## Adjusting the biaxial strain in the (0001) plane to obtain a target volume per atom for Co6Cu (R-3m)

To locate the biaxial strain in the (0001) plane giving a volume per atom of 10.83 Å³ (within 0.03 Å³) for Co6Cu (R-3m), a series of PBEsol calculations was run in the unnamed code. The grid of settings comprised -2, -1, 0, +1 and +2 % only.

The first run, at 0 %, gave 10.53 Å³.
Because stretching a crystal usually gives it more volume, and the result up to that point was too low, +2 % was chosen next. It gave 10.84 Å³.
With this result inside the tolerance, the search ended.
An interpolation of the results indicated that exactly 10.83 Å³ would be obtained at roughly +1.94 %.